We want to find the biaxial strain in the (0001) plane at which MoSeS (P-6m2) has a band gap of 0.238 eV, allowing a tolerance of 0.030 eV. The calculations use LDA in CP2K. The calculations are restricted to the following settings: -2, -1, 0, +1 and +2 %.

A first calculation at +1 % gives a value of 0.447 eV.

That result is too high. To see which direction lowers it, a second run is made at 0 %, giving 0.655 eV.

From a straight line through the latest two values, the target falls at roughly +2.0 %. Running the nearest setting, +2 %, gives 0.257 eV.

Since this matches the target of 0.238 eV within the tolerance, no further runs are needed.